The band gap of crystals of space group P3m1 and the choice of a crystal

The search covers 12 crystals of space group P3m1, with a band gap of 1.9 eV, within 0.1 eV, as the aim. One candidate at a time is calculated with mBJ in VASP. The calculations start from structures relaxed earlier with PBEsol.

For all candidates, the mean atomic mass is known in advance:

```
candidate   mean atomic mass (u)
LiGaS2                      35.2
MgZn2TeSe2                  73.4
MgZn4CdO6                   41.2
Si2Ge                       42.9
Cd6Te5Se                   116.0
MgCo2O3                     31.7
ZrHgCO                      80.0
GaInAs2                     83.6
MgCdSe2                     73.7
Hg2TeS                     140.2
YScO3                       36.4
Hg2TeSe                    151.9
```

Among crystals of space group P3m1, a higher mean atomic mass has mostly come with a smaller band gap in earlier results, which guides the selection. The calculation for Cd6Te5Se, taken first, yields 1.6 eV. The result is too low, which points to a lower mean atomic mass. The next candidate is therefore GaInAs2, with a mean atomic mass of 83.6 u, and it gives 0.6 eV. For GaInAs2, the result departs from the target despite the rule of thumb. The mean atomic mass is evidently not the only factor, and the search proceeds. Since the result is too low, MgZn4CdO6 is taken next, with its lower mean atomic mass of 41.2 u. It gives 1.6 eV. This result is too low, so a crystal with a lower mean atomic mass is taken next: MgCo2O3, with a mean atomic mass of 31.7 u. It gives 1.9 eV. The crystal sought is thus found, its value meeting the target of 1.9 eV within the tolerance.